Crystals of space group I-4m2: matching a target density

The task is to find which of 12 crystals of space group I-4m2 has a density of 6.22 g/cm³, within 0.10 g/cm³. The density is calculated for one candidate at a time, with PBE in VASP 6.6.1.

For all candidates, the mean atomic mass is known in advance. The values follow.

```
candidate     mean atomic mass (u)
VInO4                         38.3
ScAl2Ga4SbN8                  38.2
HfSiO4                        45.1
ZrTaCoSi2                     77.5
In5BiSb4                     127.0
CaFeCoBi2                    114.6
WSiO4                         46.0
TiFePdSi2                     53.3
Si6PbC7                       32.8
ZrHfGe2O8                     45.2
ScAl2N3                       23.5
Zn3Te2Se                      88.4
```

The candidates are crystals of space group I-4m2. For such crystals of space group I-4m2, earlier results link a higher mean atomic mass with a higher density in most cases. The choice relies on this link. The first candidate is WSiO4. Its density comes out at 6.94 g/cm³. That is too high. The next candidate has a lower mean atomic mass. It is Si6PbC7, with a mean atomic mass of 32.8 u. It gives 4.76 g/cm³. Linear estimate: the target lies at a mean atomic mass of about 41.6 u. Among those left, VInO4 is closest, with 38.3 u. It gives 4.85 g/cm³. This lies below the target. The search moves to a higher mean atomic mass. The candidate is ZrHfGe2O8 (45.2 u), and it gives 6.21 g/cm³. That is the crystal looked for. No further candidates are needed.